Screening crystals of four elements for a given band gap

The aim is to find, among 12 crystals of four elements, one whose band gap equals 3.23 eV within 0.10 eV. Candidates are calculated one at a time with r2SCAN, using GPAW. All structures used here were relaxed beforehand with PBE.

The mean atomic mass, known beforehand for all candidates, is given in the table below.

| candidate | mean atomic mass (u) |
|---|---|
| PdPtAsI (P3m1) | 126 |
| TiTaCoRu (P4mm) | 97 |
| GaAuGeSe4 (I-4) | 94 |
| BaZrSi3O9 (P-6c2) | 33 |
| Al3Co2CuRu2 (P2/m) | 58 |
| ScGa3Cu4O8 (P-3m1) | 40 |
| PdPtSiGe (Pm) | 101 |
| K2NaAlAs2 (Ibam) | 46 |
| SrAlInS4 (Ama2) | 51 |
| Al2GaInO6 (P-6m2) | 33 |
| ZnCdSeS (I2_12_12_1) | 72 |
| SiGeSn2O8 (Immm) | 39 |

Among crystals of four elements, a higher mean atomic mass mostly goes with a smaller band gap, according to earlier results. The search uses this trend.

For BaZrSi3O9, the first candidate, the band gap comes out as 5.28 eV.

The value is too high. We therefore turn to ZnCdSeS, whose mean atomic mass is higher at 72 u, and obtain 1.49 eV.

Drawing a straight line through the last two points gives a mean atomic mass of about 54 u for the target. SrAlInS4, with 51 u, is the nearest of those left and gives 3.22 eV.

The search is thus complete after three runs, with this crystal as the result.